Finding the biaxial strain in the (010) plane at which Zn2CdHg2S5 (Imm2) reaches a target density

Target: a density of 5.65 g/cm³ for Zn2CdHg2S5 (Imm2), with a tolerance of 0.01 g/cm³. We vary the biaxial strain in the (010) plane and calculate each case with PBE in VASP. Any run has to use one of -1.5, -0.75, 0, +0.75 and +1.5 %. Settings in between are not available.

The first run, at 0 %, gives 5.60 g/cm³.

The value so far is too low. Since stretching a crystal usually lowers its density, the next setting to try is -1.5 %, and it gives 5.70 g/cm³.

Fit a straight line to the last two results and the target lands at roughly -0.75 %. At -0.75 %, the nearest setting, we get 5.65 g/cm³.

This is close enough to 5.65 g/cm³, within the tolerance. The search ends after three runs.